This search sought the biaxial strain in the (001) plane giving NbSi2 (I4/mmm) a density of 5.703 g/cm³, within 0.006 g/cm³. All runs used LDA with GPAW 26.7.0. Runs were possible only at -0.5, 0, +0.5 and +1 %.

The search started at 0 %, which gave 5.790 g/cm³.
The value so far was too high. Since stretching a crystal usually lowers its density, the next run used +1 %, which gave 5.703 g/cm³.
As this lay within the tolerance, the search stopped here, having used two runs.